Among 13 carbon interstitials, one with a defect formation energy of 4.55 eV is sought. The tolerance is 0.30 eV. Calculations use PBE in Quantum ESPRESSO and cover one candidate per run. Earlier calculations give the maximum shift of a host atom for every candidate. The table lists them.

| candidate | crystal structure | defect | max. shift of a host atom (Å) |
|---|---|---|---|
| ZnSe | wurtzite | C interstitial, cell of 37 atoms | 1.090 |
| ZrN | rock salt | C interstitial, cell of 33 atoms | 1.379 |
| ScN | rock salt | C interstitial, cell of 55 atoms | 0.593 |
| SiC | R3m | C interstitial, cell of 41 atoms | 0.618 |
| Hf4TiCN4 | R3m | C interstitial, cell of 31 atoms | 1.288 |
| Hf | fcc | C interstitial, cell of 28 atoms | 0.050 |
| Zr | P6/mmm | C interstitial, cell of 37 atoms | 0.187 |
| Mo2N | P6_3/mmc | C interstitial, cell of 25 atoms | 0.056 |
| ZrHfMo4 | F-43m | C interstitial, cell of 25 atoms | 0.525 |
| LaSe | rock salt | C interstitial, cell of 33 atoms | 0.354 |
| ZrHf3N4 | I4/mmm | C interstitial, cell of 33 atoms | 1.429 |
| C | diamond | C interstitial, cell of 33 atoms | 0.629 |
| TiSiC2 | P6_3mc | C interstitial, cell of 33 atoms | 0.513 |

Earlier results cover carbon interstitials. Within this group, the defect formation energy is mostly higher when the maximum shift of a host atom is larger. This trend guides the next choice.

1. The search starts with the C interstitial in SiC. The calculated defect formation energy is 7.00 eV.
2. Since the value is too high, the C interstitial in LaSe follows. Its maximum shift of a host atom of 0.354 Å is smaller. The calculation gives 1.85 eV.
3. Linear estimate: maximum shift of a host atom of about 0.492 Å. Nearest remaining candidate: the C interstitial in TiSiC2, at 0.513 Å. Result: 1.61 eV.
4. The rule of thumb fails for the C interstitial in TiSiC2. Its result lies further from the target. Other factors besides the maximum shift of a host atom matter. Since the value is too low, the C interstitial in ScN follows. Its maximum shift of a host atom of 0.593 Å is larger. The calculation gives 4.61 eV.

The tolerance is met. This crystal is the result of the search.